At which biaxial strain in the (001) plane does the mean nearest-neighbour distance of GeO2 (rutile) reach 1.8891 Å, within 0.0006 Å? To answer this, calculations with rigid-ion Morse in LAMMPS are run at several settings. In answering it, we can draw only on calculations at 0, +0.8, +1.6 and +2.4 %, the settings at which runs are possible.

At 0 %, the initial run gives a value of 1.8961 Å. With the first setting at the end of the range giving a value that is too high, there is only one direction left in which to look. The search therefore continues with +1.6 %, which yields 1.8887 Å. Since this is within the tolerance, no further runs are needed, and the search ends after two runs.